Finding the biaxial strain in the (001) plane that gives Si2GeO6 (C2) the wanted band gap

For Si2GeO6 (C2) I looked for the biaxial strain in the (001) plane that gives a band gap of 4.640 eV, accepting a deviation of up to 0.009 eV. The calculations were done with PBE in Quantum ESPRESSO. For this check, calculations are possible at -1.5, 0, +1.5 and +3 % only, and I cannot add intermediate settings.

The first run, at 0 %, gives 4.585 eV.

The result lies below the target. To see which way the value moves, I made a second run at −1.5 %. It comes out at 4.637 eV. This is close enough to the target of 4.640 eV, and the search ends after two runs.